A target minimum direct gap among crystals that contain aluminium

We have 11 crystals that contain aluminium. We want one with a minimum direct gap of 1.7 eV, give or take 0.2 eV. Each candidate is calculated in turn with HSE06@PBE in GPAW. Structure relaxation was done separately, with PBEsol. Each candidate's mean atomic mass is known in advance, as follows:

| candidate | structure | mean atomic mass (u) |
|---|---|---|
| Al6GaInN8 | Pm | 29 |
| GaAl3N4 | I-42m | 26 |
| AlAgS2 | P3m1 | 50 |
| AlGa5Sb6 | P3m1 | 92 |
| Al3InO6 | R32 | 29 |
| Al2InSbP2 | I-4m2 | 59 |
| Al5InAs4P2 | Pmm2 | 51 |
| AlSbO4 | P3_221 | 35 |
| AlIn2AsP2 | Imm2 | 66 |
| LuYAl2O6 | P4/mmm | 41 |
| SrHfAl2O6 | Imm2 | 42 |

Earlier results for crystals that contain aluminium show a trend. Those with a higher mean atomic mass mostly have a smaller minimum direct gap. We use this to guide the choice.

The search begins with GaAl3N4, which gives 4.7 eV.

The result is too high. Al2InSbP2 has a higher mean atomic mass, namely 59 u. It comes out at 1.6 eV.

This crystal is the one sought. The search took two runs.